Among 11 crystals that contain molybdenum, one is sought whose density equals 11.85 g/cm³ within 0.20 g/cm³. Each candidate is calculated in turn with LDA in VASP. For all candidates, the mean atomic mass is available in advance, as shown below.

```json
[
  {"candidate": "LiMo", "structure": "CsCl type", "mean atomic mass (u)": 51},
  {"candidate": "MoTe2", "structure": "P2_1/m", "mean atomic mass (u)": 117},
  {"candidate": "MoSe2", "structure": "P6_3/mmc", "mean atomic mass (u)": 85},
  {"candidate": "NaMoO3", "structure": "cubic perovskite", "mean atomic mass (u)": 33},
  {"candidate": "MoN2", "structure": "R3m", "mean atomic mass (u)": 41},
  {"candidate": "Mo2C", "structure": "Pbcn", "mean atomic mass (u)": 68},
  {"candidate": "Mo3Si", "structure": "Pm-3n", "mean atomic mass (u)": 79},
  {"candidate": "OsMo", "structure": "WC type", "mean atomic mass (u)": 143},
  {"candidate": "HfMo2", "structure": "cubic Laves", "mean atomic mass (u)": 123},
  {"candidate": "Mo2C", "structure": "CdI2 type", "mean atomic mass (u)": 68},
  {"candidate": "MoSi2", "structure": "P6_222", "mean atomic mass (u)": 51}
]
```

The choice is guided by earlier results for crystals that contain molybdenum, in which a higher mean atomic mass was mostly accompanied by a higher density.

The first calculation is made for Mo3Si and yields 9.25 g/cm³.

This is too low, so the next candidate should have a higher mean atomic mass: MoTe2, with 117 u. It gives 8.10 g/cm³.

With MoTe2, the result moves away from the target rather than toward it. The mean atomic mass is evidently not all that counts, and further candidates are needed. Because the last result is too low, the search moves to a crystal with a higher mean atomic mass, namely OsMo (143 u). The result is 16.51 g/cm³.

A straight line through the last two results places the target at a mean atomic mass of about 129 u. Of the remaining candidates, HfMo2 comes nearest, with 123 u, and it gives 11.91 g/cm³.

This crystal meets the target of 11.85 g/cm³ within the tolerance, and the search ends after four runs.